Which of 16 crystals that contain iron has a mean nearest-neighbour distance of 2.517 Å, within 0.020 Å? We calculate the mean nearest-neighbour distance one candidate at a time with CHGNet 0.3.0 in the chgnet package. We already have the mean atomic mass for all candidates, as listed below.

```
candidate           mean atomic mass (u)
FeCo3 (P-6m2)                      58.16
MnFeBi2O6 (R-3)                    62.47
MgFe2O4 (spinel)                   28.57
FeN (rock salt)                    34.93
FeNi (C2/m)                        57.27
La2ScFeO6 (R-3)                    47.46
BiFeO3 (R3c)                       62.56
Fe2NiRu (P4/mmm)                   67.86
FeRuBi2O6 (R3)                     67.09
Fe3CoNi2 (Pmmm)                    57.31
FeS (NiAs type)                    43.95
Fe3Pt (Cu3Au type)                 90.65
Fe7Co4Ni3 (P4/mmm)                 57.34
Sr3FeWO7 (I4mm)                    51.21
AlFe2B2 (Cmmm)                     32.06
Fe3TeO6 (R3)                       39.11
```

Among crystals that contain iron, a higher mean atomic mass has mostly gone with a larger mean nearest-neighbour distance in earlier results, which helps us decide what to try.

For FeN, the first candidate, we obtain 2.035 Å.

With the result below the target, the next choice is Fe2NiRu, which has a higher mean atomic mass of 67.86 u. Its result is 2.510 Å.

That meets the target of 2.517 Å, and this crystal is the one we were after.